Calculations with PBE in FLEUR MaX-R8.1 are used to find a biaxial strain in its plane for WSeS (single layer). At that setting, the minimum direct gap should equal 1.629 eV within 0.005 eV. A prior relaxation with PBEsol provided the crystal structures. Only the settings -1, -0.5, 0, +0.5 and +1 % can be computed. Values between them are not available.

The search starts at +0.5 %, which gives 1.677 eV. So far the value is too high. To learn which way to go, we calculate at +1 % as well. This gives 1.628 eV. That value falls within the tolerance, and the search stops here.